Finding a wanted Young's modulus among crystals that contain nitrogen

Among 11 crystals that contain nitrogen, one is sought whose Young's modulus equals 40.89 GPa within 10.00 GPa. Each candidate is calculated in turn with PET-MAD-S 1.6 in UPET.

From earlier calculations, the volume per atom is known for every candidate. The values are shown below.

| candidate | structure | volume per atom (Å³) |
|---|---|---|
| Ca2Mg4AsN3 | Cm | 15.57 |
| Zr2TiMoN4 | P2/m | 10.91 |
| ZrMo2N3 | P6_3/mmc | 10.61 |
| Ge3Sn3P2N6 | P-6 | 17.34 |
| In4Ag3AuI4N4 | C2 | 24.25 |
| VN | WC type | 8.54 |
| WMo2N3 | Cm | 9.99 |
| ZrTi2N3 | Immm | 10.48 |
| Hf4NbN5 | I4/mmm | 11.49 |
| VWCN | R3m | 9.69 |
| Hf5C2N3 | I4/mmm | 11.98 |

Earlier results for crystals that contain nitrogen show that those with a larger volume per atom mostly have a lower Young's modulus. This guides the choice of candidates.

The first candidate is Hf4NbN5, whose Young's modulus comes out as 274.75 GPa.

The value exceeds the target. The next choice is Ge3Sn3P2N6, which has a larger volume per atom of 17.34 Å³, and the calculation gives 106.30 GPa.

Since the result is above the target, a crystal with a larger volume per atom is chosen next. This is In4Ag3AuI4N4, whose volume per atom is 24.25 Å³, and its result is 43.91 GPa.

This crystal meets the target of 40.89 GPa within the tolerance, and the search ends after three runs.